Using the unnamed code with PBEsol, we determine the pressure at which the density of W (fcc) comes to 19.06 g/cm³, allowing a tolerance of 0.02 g/cm³. Runs are limited to -2, -1, 0, 0.3, 0.7, 1.5, 3, 5, 7.5 and 10 GPa, and no intermediate settings are available.

We begin at 0 GPa, which gives 19.11 g/cm³. Physically, pressure raises the density. As the value so far is too high, the next run was made with −1 GPa, which yields 19.05 g/cm³. This agrees with the target of 19.06 g/cm³ within the tolerance, and the search ends after two runs.